At which share of O replaced by S does the density of HfSnO4 (P-42_1m) reach 7.050 g/cm³, within 0.100 g/cm³? SevenNet-l3i5 calculations in SevenNet 0.13.0 answer this. Calculations are available only at 0, 25, 62.5, 75 and 100 %.

First run: 0 %, giving 7.879 g/cm³. Because the first run, at the end of the range, gave too high a value, all remaining candidates lie on one side. The next is 25 %, with a result of 7.045 g/cm³. With this run the target of 7.050 g/cm³ is reached within the tolerance, after two runs in all. Exactly 7.050 g/cm³ would lie at about 24.9 %, interpolated between the runs.